### Searching crystals of space group Immm that contain nitrogen for a chosen effective electron mass

The goal here is to find, among 15 crystals of space group Immm that contain nitrogen, a crystal with an effective electron mass of 0.286 mₑ, within 0.010 mₑ. Each candidate is calculated separately with PBEsol in VASP.

Earlier calculations give the minimum direct gap for every candidate, as shown in the following table.

```json
[
  {"candidate": "YGa2N3", "minimum direct gap (eV)": 1.0},
  {"candidate": "Al2GaN3", "minimum direct gap (eV)": 2.8},
  {"candidate": "Sc2Ga2InN5", "minimum direct gap (eV)": 1.5},
  {"candidate": "Y4InN5", "minimum direct gap (eV)": 0.8},
  {"candidate": "Sc4InN5", "minimum direct gap (eV)": 0.7},
  {"candidate": "Ga4InN5", "minimum direct gap (eV)": 0.8},
  {"candidate": "GaIn2N3", "minimum direct gap (eV)": 0.4},
  {"candidate": "YSc2Al2N5", "minimum direct gap (eV)": 0.7},
  {"candidate": "Sc2InN3", "minimum direct gap (eV)": 1.6},
  {"candidate": "Y2InN3", "minimum direct gap (eV)": 1.6},
  {"candidate": "Al4InN5", "minimum direct gap (eV)": 3.2},
  {"candidate": "YSc2Ga2N5", "minimum direct gap (eV)": 0.9},
  {"candidate": "YIn2N3", "minimum direct gap (eV)": 0.6},
  {"candidate": "Sc2GaN3", "minimum direct gap (eV)": 1.6},
  {"candidate": "AlGa2N3", "minimum direct gap (eV)": 1.4}
]
```

In earlier results for crystals of space group Immm that contain nitrogen, the minimum direct gap and the effective electron mass mostly rise together, so a larger minimum direct gap points to a larger effective electron mass. This guides the choice.

For Sc2GaN3, the first candidate, the calculated effective electron mass is 0.362 mₑ.

Too high. The next choice is YGa2N3, with a smaller minimum direct gap of 1.0 eV, and it yields 0.123 mₑ.

Drawing a straight line through the previous two points, the target should be near a minimum direct gap of 1.4 eV. The nearest remaining candidate is AlGa2N3, at 1.4 eV, which gives 0.288 mₑ.

That is close enough to 0.286 mₑ, and the search among the crystals is complete.